The pressure is sought at which the lattice parameter a of Na2HgO2 (I4/mmm) comes to 3.327 Å, to within 0.009 Å. Runs use rev-vdW-DF2 with CP2K. The entries for this crystal cover 0, 2.5, 5 and 7.5 GPa and no other settings.

The first run, at 0 GPa, gives 3.405 Å. The current result is too high, and pressure usually shortens the lattice parameters. The search therefore moves to 2.5 GPa. This gives 3.332 Å. This is within the tolerance of the target, and the search ends after two runs.